Searching films with (110) faces for a target ionisation energy

The question is which of 13 films with (110) faces has an ionisation energy of 5.256 eV, within 0.080 eV. I calculated candidates one at a time using PBEsol in VASP.

For each candidate, the band gap from earlier calculations is as follows.

\begin{tabular}{lrrr}
\hline
candidate & crystal structure & film & band gap (eV) \\
\hline
BeSnP2(110) & I-42d & 9.5 Å & 0.39 \\
AlSb(110) & zinc blende & 17.5 Å & 0.57 \\
SnSiO4(110) & C222\_1 & 5.1 Å & 2.67 \\
Ge(110) & diamond & 10.0 Å, H-capped & 0.64 \\
Sc4AlN5(110) & I4/m & 9.8 Å & 0.70 \\
Cs3I2Br(110) & P4/mmm & 6.3 Å & 3.69 \\
KCl(110) & – & 9 Å, K at the surface & 4.45 \\
AlAs(110) & zinc blende & 14.1 Å & 0.74 \\
AlN(110) & zinc blende & 12.4 Å & 2.71 \\
GaCuSe2(110) & I-42d & 11.9 Å & 0.90 \\
Ga2SeS(110) & Pmn2\_1 & 10.4 Å & 1.39 \\
Sc3InN4(110) & P4/mmm & 11.3 Å & 0.82 \\
SiGe(110) & zinc blende & 9.8 Å, H-capped & 0.99 \\
\hline
\end{tabular}

I chose the next candidate using a trend from earlier results for films with (110) faces: where the band gap is larger, the ionisation energy is mostly higher as well. First candidate: AlN(110), with 5.724 eV. Since the result is above the target, I picked SnSiO4(110), with a smaller band gap of 2.67 eV. Its result is 8.259 eV. The result for SnSiO4(110) moved away from the target, against the rule of thumb, so band gap is not all that counts. I continued the search. Since the result is above the target, I picked BeSnP2(110), with a smaller band gap of 0.39 eV. Its result is 5.236 eV. This crystal fits the target within the tolerance, and I stopped the search after three runs.